# The thickness of a film with (111) faces at which Cu2O (Pn-3m) reaches a target minimum direct gap

Runs with PBEsol in the unnamed code are used to find the thickness of a film with (111) faces at which Cu2O (Pn-3m) has a minimum direct gap of 0.498 eV, to within 0.020 eV. Calculations are available only at the following settings: 4.9, 7.3, 9.8 and 12.2 Å.

The search begins at 4.9 Å, which gives 0.820 eV. The search proceeds to 9.8 Å and obtains 0.561 eV. This follows from the first run, made at the edge of the range, having returned too high a value, which left only one side to explore.

The change was in the right direction but too small. Going on to 12.2 Å gives 0.509 eV. At 12.2 Å, with 0.509 eV, the target of 0.498 eV is met after three runs.